# Which pressure sets the band gap of ScZn2Se3F (P-6m2) to a given value

Question: at what pressure does the band gap of ScZn2Se3F (P-6m2) reach 1.427 eV, within 0.004 eV? I answered this with r2SCAN calculations in VASP. The setting can only take the values 0, 2, 4 and 8 GPa.

Starting at 0 GPa gives 1.348 eV. Result of the first run is too low, and it was taken at the outermost setting. The search therefore continues on the only side left, with 4 GPa, giving 1.397 eV. From a linear estimate the target lies at about 6.4 GPa, so next is 8 GPa, the closest available. It gives 1.429 eV. That is close enough to 1.427 eV to be within the tolerance, so no further runs are needed.

For reference, here are the runs in the sequence they were done.

```
pressure (GPa)  band gap (eV)
0                       1.348
4                       1.397
8                       1.429
```